## Identifying a crystal with a given volume per atom among crystals of space group R-3

The target is a volume per atom of 15.596 Å³ ± 0.200 Å³. Among 12 crystals of space group R-3, candidates are calculated one by one using vdW-DF-C09 (SIESTA 5.4.2). The mean atomic mass of each candidate is known beforehand and listed below.

```
candidate,mean atomic mass (u)
Li2TaNbO6,38
Ba2TaBiO6,76
NaBrF6,27
Ba2LaSbO6,63
Li2NbSbO6,32
ZnPtF6,47
Li2VSbO6,28
BaSbO3,61
ScFeBi2O6,61
CrCl3,40
LaScB2O6,30
Li2TaSbO6,41
```

The selection is guided by earlier results for crystals of space group R-3: in these, mean atomic mass and volume per atom mostly increase together.

The first calculation, for Ba2LaSbO6, yields 16.151 Å³.

This is above the target, so the next candidate has a lower mean atomic mass: BaSbO3, with a mean atomic mass of 61 u. It gives 15.439 Å³.

This crystal meets the criterion. The search ends after two runs.